Search over strain along [001] under uniaxial stress for a target transverse strain of Ti3VO8 (P-4m2)

Wanted is the strain along [001] under uniaxial stress at which the transverse strain of Ti3VO8 (P-4m2) comes to -0.456 %, give or take 0.090 %. The answer comes from calculations with MACE-MPA-0 in MACE. The available settings are limited to -3, -1.5, +1.5 and +3 %.

The search begins at +3 %, which gives -0.938 %. So far the value is too low. It is known that a crystal that is stretched in one direction usually shrinks across it. This points to -1.5 % as the next setting. The result is 0.450 %.

A straight line through the last two runs reaches the target near +1.4 %. The nearest available setting is +1.5 %, which gives -0.463 %. This lies within the tolerance. The search ends after three runs.